Using PET-MAD-S 1.6 in UPET, we vary the biaxial strain in the (0001) plane for ZnCdO2 (P3m1) until its minimum optical phonon frequency comes to 70 cm⁻¹, within 1 cm⁻¹. The set of possible settings is limited to 0, +1.5, +3 and +4.5 %.

At 0 %, the first result is 67 cm⁻¹. Since the first run already used a setting at the edge of the range and gave too low a value, only one direction is left. The run with +1.5 % gives 70 cm⁻¹. That is within the tolerance, which ends the search after two runs.